## A target band gap among crystals of space group C2/m that contain oxygen

Out of 12 crystals of space group C2/m that contain oxygen, one with a band gap of 2.89 eV is sought, within 0.10 eV. Each candidate is calculated in turn with LDA in VASP. Relaxation of the structures was done earlier, using r2SCAN.

The table below gives the mean atomic mass of each candidate, known in advance.

| candidate | mean atomic mass (u) |
|---|---|
| Ba2TaBiO6 | 76 |
| GaInCu2O4 | 47 |
| TaFeO4 | 50 |
| Si3SnO8 | 28 |
| Ba2LaRuO6 | 61 |
| ZrO2 | 41 |
| W2S3O3 | 64 |
| GaInAu2O4 | 80 |
| ZnSn2O3 | 58 |
| LaNbO4 | 49 |
| Y4HfTi2SnO14 | 44 |
| GaInAg2O4 | 58 |

In crystals of space group C2/m that contain oxygen, as earlier results show, the band gap mostly falls as the mean atomic mass rises: a higher mean atomic mass goes with a smaller band gap. This guides the search.

First comes ZrO2, with a band gap of 4.32 eV. That is too high, so the next candidate has a higher mean atomic mass: GaInAg2O4, with 58 u. It gives 0.42 eV. A linear estimate through the last two points gives a mean atomic mass of about 47 u. The nearest candidate still untried is GaInCu2O4, at 47 u, and it gives 0.57 eV. The value lies below the target, so the next candidate needs a lower mean atomic mass. Y4HfTi2SnO14, with 44 u, gives 2.91 eV. Y4HfTi2SnO14 meets the target with 2.91 eV, after four runs.